Selecting from crystals with the rock-salt structure by elastic constant C44

The workflow calculates the elastic constant C44 of 8 crystals with the rock-salt structure, one at a time. It stops when a result lies within 6 GPa of 37 GPa. The calculations use LDA in SIESTA 5.4.2.

The following table lists the volume per atom of each candidate. These values come from earlier calculations.

| candidate | volume per atom (Å³) |
|---|---|
| TiC | 9.729 |
| TaN | 10.276 |
| ZnTe | 22.574 |
| CdSe | 21.945 |
| CdS | 19.143 |
| GaN | 9.298 |
| SnBi | 30.239 |
| PbO | 17.075 |

The choice of candidates is guided by earlier results for crystals with the rock-salt structure. In these, the elastic constant C44 is mostly lower when the volume per atom is larger.

The first calculation is for GaN. The elastic constant C44 is 232 GPa.

Since the value is too high, the next crystal needs a larger volume per atom. ZnTe has a volume per atom of 22.574 Å³. Its calculated value is 19 GPa.

Fitting a straight line to the last two results gives a volume per atom of about 21.452 Å³. Of the candidates left, CdSe is closest, with 21.945 Å³. It yields 28 GPa.

This result is too low. The next candidate therefore has a smaller volume per atom. It is PbO, with a volume per atom of 17.075 Å³. Its result is 33 GPa.

This crystal is the one that was looked for. The search ends here.